Here, 15 crystals of three elements are candidates. One of them should have an effective electron mass of 0.744 mₑ, within 0.030 mₑ. The candidates are calculated one by one with PBEsol, using Quantum ESPRESSO.

Earlier work provides band gap for each candidate, as listed in the following table.

| candidate | structure | band gap (eV) |
|---|---|---|
| Cs2BrCl | P4/mmm | 4.7 |
| SrCa2Te3 | P-3m1 | 1.4 |
| LiYSe2 | R-3m | 1.3 |
| Al2SiO5 | Pnma | 5.1 |
| HfSO | P2_13 | 2.8 |
| Li6MgF8 | Fm-3m | 8.4 |
| Si2GeN4 | R3m | 2.5 |
| MgZn2Se3 | I-4m2 | 1.6 |
| AlAgTe2 | P-4m2 | 0.5 |
| RbYS2 | R-3m | 2.2 |
| Ga2In3P5 | I-4m2 | 0.8 |
| Ba2PbO4 | Pbam | 1.2 |
| AlGa2As3 | I-4m2 | 0.8 |
| MgGa2O4 | spinel | 3.3 |
| ZrHf3O8 | P1 | 3.8 |

Earlier results are available for crystals of three elements. They show that those with a larger band gap mostly have a larger effective electron mass, and the candidates are chosen accordingly. For MgGa2O4, taken first, an effective electron mass of 0.285 mₑ is found. The value is too low. The next candidate, Al2SiO5, has a larger band gap (5.1 eV). For it, 0.416 mₑ is obtained. This is too low. So a crystal with a larger band gap is taken next: Li6MgF8, with 8.4 eV. It gives 0.740 mₑ. This is the crystal that was looked for, and the search ends.